# A band gap to order: picking from crystals that contain lithium

Which of 10 crystals that contain lithium has a band gap of 3.07 eV, within 0.10 eV? To find out, the band gap is calculated with vdW-DF2 in SIESTA, one candidate at a time.

The following table lists the mean nearest-neighbour distance of the candidates, known from earlier calculations.

\begin{tabular}{lrr}
\hline
candidate & structure & mean nearest-neighbour distance (Å) \\
\hline
LiTaO3 & R-3c & 2.0145 \\
CaLiY6 & P-6m2 & 3.5647 \\
LiNbO3 & R3c & 1.9514 \\
LiTaO3 & R3c & 1.9698 \\
Li3Zn & Fm-3m & 2.7443 \\
Li4PH & I4\_1/a & 1.9936 \\
LiY6In & P-6m2 & 3.4445 \\
Li3Cd & Fm-3m & 2.8611 \\
Li3Ag & Fm-3m & 2.7932 \\
LiScF4 & R-3m & 2.1421 \\
\hline
\end{tabular}

Within crystals that contain lithium, earlier results link a larger mean nearest-neighbour distance to a smaller band gap in most cases. That link steers the choice.

Calculated first, CaLiY6 yields a band gap of 0.00 eV.

That is too low, so the next candidate should have a smaller mean nearest-neighbour distance: Li3Zn, at 2.7443 Å. It gives 0.00 eV.

The result is too low. Aiming higher, we pick a candidate with a smaller mean nearest-neighbour distance, namely LiTaO3 (R3c) with 1.9698 Å, and obtain 3.56 eV.

If the last two results are joined by a straight line, the target falls at a mean nearest-neighbour distance of roughly 2.0764 Å. Of the remaining crystals, LiTaO3 (R-3c) (2.0145 Å) is nearest, and it yields 3.00 eV.

The value lies within the tolerance, which makes this crystal the answer to the search.